This search goes through 8 films with (010) faces that contain lead to find a work function of 3.91 eV, within 0.01 eV. We calculate the work function with PBEsol in VASP for one crystal at a time. The table below lists the mean nearest-neighbour distance of every candidate, taken from earlier calculations.

```
candidate        crystal structure                     film  mean nearest-neighbour distance (Å)
Pt4Si2GePb(010)                  –  12 Å, Pb at the surface                                 2.43
InPb2Bi3(010)                    –  13 Å, In at the surface                                 3.26
InPb(010)                     C2/m                    6.9 Å                                 3.24
SrPb(010)                     Cmcm                   12.2 Å                                 3.28
PbBi(010)                   P2_1/m                   17.9 Å                                 3.23
Pb4Te2SeS(010)                C2/m                    6.6 Å                                 2.94
SnPb2TeSe2(010)               Immm                   19.6 Å                                 2.97
SnPb2Bi3(010)                    –  13 Å, Sn at the surface                                 3.23
```

Earlier results for films with (010) faces that contain lead guide the search. In these crystals, the work function is mostly smaller when the mean nearest-neighbour distance is larger.

For Pt4Si2GePb(010), the first candidate, the calculated work function is 4.18 eV.

The result lies above the target. We therefore turn to Pb4Te2SeS(010), whose mean nearest-neighbour distance of 2.94 Å is larger, and obtain 4.39 eV.

Pb4Te2SeS(010) does not follow the rule of thumb: its result lies further from the target, so more than the mean nearest-neighbour distance matters. Since the value is too high, we choose PbBi(010), with a larger mean nearest-neighbour distance of 3.23 Å. The calculation gives 3.94 eV.

A larger mean nearest-neighbour distance should bring the value down, so we try InPb(010) (3.24 Å) and find 3.90 eV.

That matches the target of 3.91 eV, and the search stops after four runs.